The question is at which strain along [001] under uniaxial stress the uniaxial stress of LiVO3 (C2/c) reaches −2.689 GPa, within 0.300 GPa. We answer it with PBEsol calculations in Quantum ESPRESSO. Runs exist for -3, -1.5, +1.5 and +3 %. Those are the only settings we can pick from.

Our first setting is +3 %, and it gives 2.568 GPa. The current value is too high. It is known that more stretching needs more tensile stress. Following that, the next setting is −1.5 %, with a result of −1.222 GPa. Using a straight line through the two latest runs, we'd expect the target at about −3.2 %. We run the nearest setting, −3 %, and get −2.489 GPa. That is within the tolerance, so the search ends here, after three runs.